### Finding a target formation energy among crystals that contain tungsten

Which of 9 crystals that contain tungsten has a formation energy of -0.63 eV/atom, within 0.10 eV/atom? The formation energy is calculated for one candidate at a time, with r2SCAN in VASP 6.6.1.

The mean nearest-neighbour distance of every candidate is known from earlier calculations. Here they are.

```
candidate,structure,mean nearest-neighbour distance (Å)
InW6Sn,Pm-3,2.6318
Al5W2N7,P-6m2,2.0858
NbW4,I4/mmm,2.7509
W3P2N,R32,2.3511
TaWMo2Si4Ge4,Imm2,2.6475
BaWMoPbO8,I-4,1.9350
W6C5,C2/m,2.1493
TaWN2,P-3m1,2.1990
TiWO5,Amm2,1.8825
```

For crystals that contain tungsten, earlier results help. When the mean nearest-neighbour distance is larger, the formation energy is mostly higher as well. The choice follows this trend.

Candidate one is W3P2N. Its calculated formation energy is -0.10 eV/atom. Above target, so the search turns to a smaller mean nearest-neighbour distance. TaWN2 has 2.1990 Å and gives -0.66 eV/atom. That is close enough to -0.63 eV/atom. The search ends after two runs.